# Finding a crystal with a target substitution energy among tin-doped crystals that contain oxygen

We searched 12 tin-doped crystals that contain oxygen for one with a substitution energy of 1.5 eV, to within 0.3 eV. Candidates were calculated one after the other with PBEsol in VASP.

The following table lists the change in volume per atom of each candidate, taken from earlier calculations.

| candidate | crystal structure | defect | change in volume (%) |
|---|---|---|---|
| BiFeO3 | R3c | Sn-doped, cell of 30 atoms | -0.80 |
| Cs2PbO3 | Cmc2_1 | Sn-doped, cell of 36 atoms | -0.92 |
| GaInO3 | R32 | Sn-doped, cell of 40 atoms | 0.92 |
| AlGaAg2O4 | P-3m1 | Sn-doped, cell of 32 atoms | 3.69 |
| Na3SbO4 | P-43n | Sn-doped, cell of 32 atoms | 0.29 |
| GaHO2 | Pmn2_1 | Sn-doped, cell of 32 atoms | 5.46 |
| GaBO3 | R-3c | Sn-doped, cell of 40 atoms | 6.47 |
| ScAuO2 | R-3m | Sn-doped, cell of 28 atoms | 2.21 |
| MgZnO2 | P3m1 | Sn-doped, cell of 36 atoms | 2.97 |
| ScRuBi2O6 | R3 | Sn-doped, cell of 30 atoms | 0.15 |
| LiMnO2 | Pmmn | Sn-doped, cell of 32 atoms | 3.07 |
| SiO2 | P6_322 | Sn-doped, cell of 36 atoms | 3.03 |

Among tin-doped crystals that contain oxygen, a larger change in volume per atom mostly goes with a higher substitution energy, according to earlier results. This guides which candidate to try next.

A first calculation for Sn-doped LiMnO2 gives 2.0 eV.

Since the result is too high, we moved to a smaller change in volume per atom and calculated Sn-doped MgZnO2 (2.97 %), obtaining 1.5 eV.

That matches the target of 1.5 eV, so this is the crystal sought, found after two runs.